We want the biaxial strain in the (0001) plane that brings the density of Si6GeC (R3) to 3.39 g/cm³, allowing 0.01 g/cm³ either way. Calculations with r2SCAN in VASP 6.6.1 settle this. The settings we can compute are limited to -3, -2, -1 and 0 %.

Our first run is at -1 % and gives 3.31 g/cm³. With the value too low at this point, the physics helps: stretching a crystal usually lowers its density. Following that, the next setting is -2 %, which gave 3.35 g/cm³. The linear estimate from the last two runs is about -3.0 %. The nearest setting we can use is -3 %, and it gives 3.39 g/cm³. That falls within the tolerance, which finishes the search after three runs.